# Locating a prescribed band gap among crystals of space group P-3m1 that contain oxygen

Question: which of the 9 crystals of space group P-3m1 that contain oxygen has a band gap of 3.20 eV, within 0.10 eV? The band gap is calculated with PBEsol in Quantum ESPRESSO, one candidate at a time.

The table lists the formation energy of each candidate as obtained in earlier calculations.

| candidate | formation energy (eV/atom) |
|---|---|
| Sr2CaO3 | −2.8719 |
| Sr3Hf2PbO9 | −2.8606 |
| Sr3ZrHf2O9 | −3.4072 |
| AlIn2Cu3O6 | −1.4098 |
| BaMgAg2P2O8 | −2.1477 |
| Mn2CdSiO6 | −1.5150 |
| AgAuO2 | 0.2169 |
| Li2InRhO4 | −1.3985 |
| K3NaTe2O8 | −1.3465 |

In earlier results for crystals of space group P-3m1 that contain oxygen, the band gap is mostly smaller where the formation energy is higher. This is used to select among the candidates.

First candidate: BaMgAg2P2O8, with a band gap of 2.09 eV. The result falls short of the target. Next: Sr3Hf2PbO9, whose formation energy is lower (−2.8606 eV/atom). Result: 3.17 eV. The result matches the target 3.20 eV, so this is the crystal looked for. The search stops after two runs.